## Screening crystals that contain nitrogen by density

Which of 14 crystals that contain nitrogen has a density of 4.5 g/cm³, within 0.2 g/cm³? I worked through them one at a time with PBE calculations in VASP. These are the candidates and their mean atomic mass, which I already had.

```
candidate   structure  mean atomic mass (u)
YSc6GaN8         Pmm2                 33.78
AlGaInN3         I4mm                 42.26
MgGeSbN          P3m1                 58.18
Ti2NbN3         P-3m1                 38.44
Al2B2P3N         P3m1                 22.81
MnN          wurtzite                 34.47
Hf2TiN3          Immm                 74.48
In5Sb4N           R3m                107.51
Hf3C3N8          Imm2                 48.83
Ca2InN           Cmcm                 52.25
Si3Ge3N8           Cc                 29.59
Sc2Al3InN6         P1                 30.81
ScAl3N4         Pm-3m                 22.74
GaAlN2             Pm                 31.18
```

In earlier results for crystals that contain nitrogen, the ones with a higher mean atomic mass mostly had a higher density, which is what I used here.

The first run, on YSc6GaN8, gives 4.8 g/cm³. This is too high, so a crystal with a lower mean atomic mass is next: Sc2Al3InN6, with 30.81 u. It gives 4.0 g/cm³. To bring the value up, GaAlN2 is chosen for its higher mean atomic mass (31.18 u). Result: 4.6 g/cm³. This crystal is the one I was searching for.